# GaN (wurtzite): finding the strain along [0001] under uniaxial stress that gives a chosen volume per atom

At which strain along [0001] under uniaxial stress does the volume per atom of GaN (wurtzite) come to 11.31 Å³, within 0.01 Å³? I answered this with Tersoff calculations in LAMMPS 22 Jul 2025. Runs can be done at -3.6, -2.4, -1.2 and 0 % and at no other setting.

I began with a run at 0 % and got 11.38 Å³. At this point the result was too high. It is known that stretching a crystal usually gives it more volume, and that told me which side to search on. The next setting was −2.4 %, with a result of 11.24 Å³.

Following a straight line through the last two runs leads to about −1.2 %. The nearest available setting, −1.2 %, gave 11.31 Å³. This run meets the target. The answer is −1.2 %, with 11.31 Å³, found in three runs.